This section determines the biaxial strain in the (111) plane at which the volume per atom of PbSe (rock salt) reaches 28.051 Å³, within 0.020 Å³. The answer is obtained from PBEsol calculations in GPAW. The available runs are restricted to the settings -1.5, -1, -0.5 and 0 %.

The first run, at 0 %, gives 28.292 Å³. It is known that stretching a crystal usually gives it more volume. With the present value too high, the appropriate next setting is -0.5 %, and it gives 28.165 Å³. From the last two runs, a linear estimate puts the target at approximately -0.95 %. The next run is therefore at -1 %, the nearest setting available, and gives 28.042 Å³. This meets the target within the tolerance, and the search is concluded.